# A target density of states near the Fermi level among crystals that contain germanium

Among 9 crystals that contain germanium, which one reaches a density of states near the Fermi level of 0.504 states/eV per atom within 0.010 states/eV per atom? The density of states near the Fermi level is calculated for a single candidate at a time, using rMS-RPBEl in VASP 6.6.1.

The mean atomic mass of each candidate is already known and is listed below.

```
candidate             mean atomic mass (u)
Si4GeC3 (P-43m)                         28
Cu2Ge (antifluorite)                    67
GeSn2 (fluorite)                       103
ZnGeH6 (R-3)                            18
GeSn3 (I-42d)                          107
SrCuAuGe2 (I-4m2)                       99
SrCuAgGe2 (I-4m2)                       81
Be2Ge (antifluorite)                    30
HgGeH6 (Fm-3m)                          35
```

Earlier results for crystals that contain germanium show that those with a higher mean atomic mass mostly have a higher density of states near the Fermi level, and we use this to guide the choice.

1. Our first choice is Si4GeC3. Its density of states near the Fermi level is 0.139 states/eV per atom.
2. Since this falls short, the next candidate should have a higher mean atomic mass. We take GeSn3, with 107 u, and get 0.505 states/eV per atom.

So this is the crystal in question, and no further candidates need to be checked.